I wanted the biaxial strain in its plane at which Ga6Te3Se2S (single layer) has a film height of 4.938 Å, to within 0.008 Å. To find it, I ran MACE-MPA-0 in MACE 0.3.16. Runs are possible at 0, +1, +2 and +3 % and at no other settings.

At 0 % the result is 5.094 Å. Since the starting setting was already an extreme one and the result was too high, I could only move in one direction. The next run, with +1 %, gives 5.043 Å. Drawing a straight line through the last two results puts the target near +3.1 %. So next is +3 %, giving 4.942 Å. That is within the tolerance, so the search ends here.